Take 9 crystals that contain gallium. We look for a minimum direct gap of 1.79 eV, with a tolerance of 0.10 eV. We calculate one crystal after another with LDA in VASP 6.6.1.

Before any run, we have the mean atomic mass of each candidate. It is listed below.

```
candidate    structure  mean atomic mass (u)
Y2GaInS6         P-6m2                 55.47
AlGa3O6            R-3                 33.21
Al2GaN3           Imm2                 27.62
Ga5As3P2         I-4m2                 63.53
Al4GaAs5          Imm2                 55.23
Ga2InP3             Cc                 57.86
GaAs       zinc blende                 72.32
AlGaIn2O6           Cm                 42.23
AlGaAu2O4         R-3m                 69.33
```

Here is a rule of thumb for crystals that contain gallium. When the mean atomic mass is higher, the minimum direct gap is mostly smaller. Earlier results support this, and we use it to choose. We calculate Y2GaInS6 first and get 0.40 eV. Below target. We go to AlGa3O6, with its lower mean atomic mass of 33.21 u, and get 3.84 eV. Fit a line through the two latest results. It suggests a mean atomic mass of roughly 46.48 u. Among the rest, AlGaIn2O6 is closest with 42.23 u. That gives 1.99 eV. The value is above the target. Next comes a crystal with a higher mean atomic mass: Al4GaAs5, at 55.23 u. Its result is 1.36 eV. Look at the window first. By our rule and the results, the mean atomic mass we want sits between 42.23 u and 55.23 u. Now look at what is left to try. Nothing untried lands between those two values. The nearest result came from AlGaIn2O6, with 1.99 eV.